### Which of the crystals that contain lithium has the wanted density?

Among 13 crystals that contain lithium, the one with a density of 5.405 g/cm³ is to be found, to within 0.100 g/cm³. The candidates are calculated one at a time in VASP 6.6.1 with PBE. Each candidate has a known mean atomic mass, and these values are listed in the following table.

| candidate | structure | mean atomic mass (u) |
|---|---|---|
| LiAg2SbI6 | P4/m | 110.58 |
| Li7InO4 | C2/m | 18.95 |
| LiTiNiCu | P4mm | 44.26 |
| Li4TaSbO6 | C2 | 35.54 |
| Li3In | Cu3Au type | 33.91 |
| Li6AgHg | P4/mmm | 43.76 |
| Li2TaVO6 | R-3 | 34.18 |
| Li2BrF | Pmmn | 28.20 |
| LiAlSi2N4 | I-4 | 18.27 |
| Li2Be2GeS | P4mm | 22.77 |
| Li2ZnSnS4 | I-42m | 40.78 |
| LiAlAs2O7 | C2 | 26.89 |
| Li2NiAg4Pt | R-3m | 87.39 |

In earlier results for crystals that contain lithium, crystals with a higher mean atomic mass mostly showed a higher density. Candidates are therefore picked with this trend in mind. First, Li2ZnSnS4 is calculated, and a value of 3.132 g/cm³ is found. This result is too low, so a crystal with a higher mean atomic mass is chosen next: LiTiNiCu, whose mean atomic mass is 44.26 u. It gives 5.406 g/cm³. Since the result is close enough to the target, 5.405 g/cm³, this crystal is taken as the answer.